For Pt3SiGe (Cmcm), we look for the biaxial strain in the (001) plane that brings the density to 14.574 g/cm³, within 0.020 g/cm³. The runs are done with PBE in VASP 6.6.1. Runs can only be done at -3, -2, -1 and 0 %. Nothing in between is available.

The first run, at 0 %, gives 14.364 g/cm³.

We know that stretching a crystal usually lowers its density. With the value so far too low, the next setting to try is -2 %. It gives 14.573 g/cm³. That is close enough to the target of 14.574 g/cm³, so the search stops here after two runs.